### Screening of crystals of three elements by formation energy

This entry records a search among 11 crystals of three elements for one with a formation energy of -0.67 eV/atom, to within 0.05 eV/atom. Candidates are calculated one after another using PBE in VASP 6.6.1.

The mean nearest-neighbour distance of each candidate is known from earlier calculations and is listed below.

| candidate | structure | mean nearest-neighbour distance (Å) |
|---|---|---|
| Hg2TeS | R-3m | 2.890 |
| Na2InTl | F-43m | 3.278 |
| YAlO3 | Cc | 1.838 |
| Rh6SiGe | P4/mmm | 2.672 |
| Na2NiO2 | I4/mmm | 1.965 |
| LiAgSn | P6_3/mmc | 2.863 |
| Y2Te2Se | P-6m2 | 2.954 |
| Ga4InSb5 | R3m | 2.705 |
| Nb4AlC3 | P6_3/mmc | 2.285 |
| Pt8Si3Ge | Pm | 2.404 |
| TaNb2Ru9 | P4/mmm | 2.751 |

Previous results for crystals of three elements point to a common tendency, namely that a larger mean nearest-neighbour distance mostly accompanies a higher formation energy. This informs the choice.

1. Starting with Pt8Si3Ge, the result was -0.55 eV/atom.
2. The result exceeds the target. The next candidate is therefore Nb4AlC3, whose mean nearest-neighbour distance is smaller at 2.285 Å. Its result was -0.64 eV/atom.

The result matches the target of -0.67 eV/atom, so this is the crystal that was looked for. The search took two runs.